### Finding a crystal with the right Young's modulus among crystals that contain carbon

Here we search 11 crystals that contain carbon for one with a Young's modulus of 428 GPa, with a tolerance of 10 GPa. Each step is a PET-OMAD-S calculation in UPET 0.3.1 for a single candidate. From earlier calculations, we already know the formation energy of each candidate. They are listed here.

| candidate | formation energy (eV/atom) |
|---|---|
| HfWSiC (R3m) | -0.38 |
| TaVWC2 (R3m) | -0.44 |
| Zr2TaC2N (P3m1) | -1.18 |
| Cu3TeC (Pmmm) | 0.52 |
| Hf3AlC (Cmcm) | -0.64 |
| Ta2V3MoC6 (P3m1) | -0.46 |
| TaNb2CN2 (P-6m2) | -1.03 |
| HfMoCN (P-3m1) | -0.60 |
| TaMo3C4 (Cmmm) | -0.11 |
| TiVC2 (P-6m2) | -0.49 |
| Ta4C3N (Pm-3m) | -0.80 |

Earlier results tell us something helpful about crystals that contain carbon: those with a higher formation energy mostly have a lower Young's modulus. We let this guide the search.

Starting with Ta4C3N, we get a Young's modulus of 392 GPa.

Since the value falls short, we look for a lower formation energy. TaNb2CN2 has -1.03 eV/atom, and its result is 433 GPa.

This is within the tolerance of the target, so this crystal is the one we were looking for.